## Screening crystals that contain oxygen for a target maximum zone-centre phonon frequency without LO shift

To find which of 10 crystals that contain oxygen has a maximum zone-centre phonon frequency without LO shift of 599.50 cm⁻¹ within 10.00 cm⁻¹, I calculated the maximum zone-centre phonon frequency without LO shift for one candidate at a time with PBE in VASP 6.6.1. For each candidate, the bulk modulus is known from earlier work. The table lists them.

| candidate | structure | bulk modulus (GPa) |
|---|---|---|
| YPbPO | P4/mmm | 75 |
| CaTiSeO2 | P3m1 | 100 |
| Cu2SeO | P-4m2 | 92 |
| LaZnPO | P4/nmm | 73 |
| SrCaHf2O6 | Cmmm | 155 |
| LaLuAl2O6 | I-42m | 192 |
| HfSiO4 | I4_1/amd | 218 |
| LiInTeO | Pmm2 | 35 |
| MgSc4ZnO8 | F-43m | 146 |
| YGaO3 | P6_3/mmc | 160 |

What helps in picking candidates is that, for crystals that contain oxygen, earlier results mostly pair a higher bulk modulus with a higher maximum zone-centre phonon frequency without LO shift. The first candidate is HfSiO4, and its maximum zone-centre phonon frequency without LO shift comes out at 987.88 cm⁻¹. Too high. A lower bulk modulus should help, so CaTiSeO2 is next, with a bulk modulus of 100 GPa, and it gives 598.29 cm⁻¹. So this crystal is the one, found after two runs.